Among 11 crystals of space group I4mm that contain nickel, one with a density of states near the Fermi level of 0.805 states/eV per atom is sought. The tolerance is 0.030 states/eV per atom. Candidates are calculated one after the other with r2SCAN in VASP 6.6.1. Relaxation of the structures was done first, with PBE.

The table below gives the known mean atomic mass of each candidate.

```
candidate  mean atomic mass (u)
CoNiCu                       60
LaNi2SnPb                   116
Al2NiAgRu                    64
NiCuRu                       74
CeNi2SiGe                    72
CoNiIrSi6                    53
FeCoNi                       58
VCoNiSi6                     37
AlNiAg                       65
YbNi2SiGe                    78
CoNiRuSi6                    43
```

Earlier results cover crystals of space group I4mm that contain nickel. In them, a higher density of states near the Fermi level usually accompanies a higher mean atomic mass. That trend guides which candidate comes next.

First candidate: VCoNiSi6. The calculation gives 0.295 states/eV per atom. The result is too low. Next comes NiCuRu, with a higher mean atomic mass of 74 u. Its value is 1.199 states/eV per atom. Linear estimate: the target lies at a mean atomic mass of about 58 u. Among those left, FeCoNi is closest, with 58 u. It gives 0.818 states/eV per atom. That is the crystal looked for. No further candidates are needed.